Among 15 crystals that contain sodium, I searched for one with a maximum zone-centre phonon frequency without LO shift of 260.16 cm⁻¹, within 30.00 cm⁻¹. The calculations used MACE-MPA-0 in MACE 0.3.16, one candidate per run.

Here is the volume per atom of each candidate, taken from earlier calculations.

```
candidate           volume per atom (Å³)
NaAu3O2 (P-3m1)                     22.5
NaCa4AsO3 (P-6m2)                   23.4
NaLi2CuO2 (I4mm)                    12.1
NaLiMn2Se4 (Pm)                     24.0
NaLaHf2O6 (Amm2)                    13.9
NaYBiI (P4/mmm)                     32.9
Na3LiBr4 (P-43m)                    33.6
Na7InO4 (Cmmm)                      18.2
Na3Li2Ag3Se4 (Cm)                   24.2
Na2TaNbO6 (Cm)                      12.9
NaLaZr2O6 (Amm2)                    14.6
NaO (P4_2/mmc)                      17.2
NaAgIBr (R3m)                       29.5
Na2TaBiO6 (P4/mmm)                  13.7
NaScHfTiO6 (F-43m)                  12.4
```

Earlier results for crystals that contain sodium show that those with a larger volume per atom mostly have a lower maximum zone-centre phonon frequency without LO shift. I used that to choose among the candidates.

I started with NaLaZr2O6, which gives 774.97 cm⁻¹. The result is above the target. I moved to a crystal with a larger volume per atom, NaAgIBr with 29.5 Å³. It comes out at 134.15 cm⁻¹. A straight line through the last two results puts the target at a volume per atom of about 26.6 Å³. Na3Li2Ag3Se4 comes nearest among those left, at 24.2 Å³. It gives 249.17 cm⁻¹. That matches the target of 260.16 cm⁻¹. The search ends with this crystal, after three runs.